A wanted isotopically pure lattice thermal conductivity at 300 K for ZnO (zinc blende) by adjusting the pressure

The aim is the pressure at which ZnO (zinc blende) has an isotopically pure lattice thermal conductivity at 300 K of 57.51 W/(m K), to within 0.10 W/(m K). Calculations use PBEsol in VASP 6.6.1. Only the settings 0, 2, 4 and 8 GPa are available for calculation, and no values in between can be run.

A first run at 4 GPa yields 55.45 W/(m K).

The value is too low. One run gives no direction, so the next run is at 8 GPa, giving 47.83 W/(m K).

The last two runs, joined by a straight line, point to about 2.9 GPa. At 2 GPa, the nearest available setting, the result is 57.17 W/(m K).

Right direction, too small a step. The next run, at 0 GPa, gives 57.48 W/(m K).

This is within the tolerance. The search is complete after four runs.